## Identifying a crystal with the required density of states near the Fermi level from among films that contain nickel

This memo sets out a search among 10 films that contain nickel for a density of states near the Fermi level of 0.53 states/eV per atom within 0.04 states/eV per atom, calculating one candidate at a time with LDA in VASP 6.6.1.

The mean nearest-neighbour distance of each candidate is known from earlier calculations and is listed below.

| candidate | crystal structure | film | mean nearest-neighbour distance (Å) |
|---|---|---|---|
| Ni3Sn4(001) | C2/m | 5.0 Å | 2.506 |
| NiPdSiGe(010) | Pmc2_1 | 5.9 Å | 2.327 |
| Ta2Ni(101) | I4/mcm | 9.4 Å | 2.494 |
| Fe2CoNi(110) | P4/mmm | 3.4 Å | 2.368 |
| NiSi2(111) | fluorite | 6.2 Å | 2.294 |
| TaAl2Ni(100) | I-4m2 | 7.5 Å | 2.489 |
| Cd3NiO4(110) | – | 14 Å, Ni at the surface | 2.036 |
| AlNi2Cu(101) | – | 8 Å, Al at the surface | 2.429 |
| NiRu2(111) | – | 13 Å, Ni at the surface | 2.538 |
| Ti2NiRu(110) | – | 9 Å, Ni at the surface | 2.492 |

Earlier results for films that contain nickel show that those with a larger mean nearest-neighbour distance mostly have a higher density of states near the Fermi level. This guides the choice of candidates.

First candidate: Cd3NiO4(110), giving a density of states near the Fermi level of 0.34 states/eV per atom.

This is below the target, so a crystal with a larger mean nearest-neighbour distance was chosen next: NiSi2(111), whose mean nearest-neighbour distance is 2.294 Å. It gives 0.44 states/eV per atom.

The last two results, joined by a straight line, point to a mean nearest-neighbour distance of about 2.526 Å. NiRu2(111), with 2.538 Å, is the closest remaining candidate and gives 1.47 states/eV per atom.

From the last two results, a linear estimate puts the target at a mean nearest-neighbour distance of roughly 2.315 Å. Among those left, NiPdSiGe(010) is nearest with 2.327 Å. It yielded 0.54 states/eV per atom.

This crystal fits the target, and the search stops here.